**Finding the biaxial strain in the (001) plane that gives Fe2Co3Ni3 (P4mm) a chosen in-plane stress**

At what biaxial strain in the (001) plane does Fe2Co3Ni3 (P4mm) reach an in-plane stress of 3.595 GPa, to within 0.800 GPa? Calculations with PBEsol in VASP 6.6.1 answer this. Only the settings -3, -1.5, +1.5 and +3 % are available for runs.

At -3 %, the first value obtained is -8.817 GPa.

As more stretching needs more tensile stress, and the result so far is too low, -1.5 % is tried next. It yields -4.234 GPa.

A linear estimate from the last two runs gives about +1.1 %. The nearest setting we can use is +1.5 %, and it yields 3.847 GPa.

The result lies within the tolerance, which ends the search after three runs.